# The pressure at which YAgO2 (P6_3/mmc) reaches the lattice parameter c I was after

My question here is simple: what pressure brings the lattice parameter c of YAgO2 (P6_3/mmc) to 12.1806 Å, give or take 0.0090 Å? To find out, I ran PBEsol calculations in VASP. Only the following settings could be computed: 0, 4, 8, 12 and 16 GPa.

At 0 GPa, the result is 12.2473 Å. So far the value was too high. It is well established that pressure usually shortens the lattice parameters, so the next setting to try was 8 GPa, and it gave 12.1323 Å.

A straight line through the last two runs reaches the target at about 4.6 GPa. The nearest setting available is 4 GPa, and it gives 12.1832 Å. Since this is within the tolerance, there was no need for another run.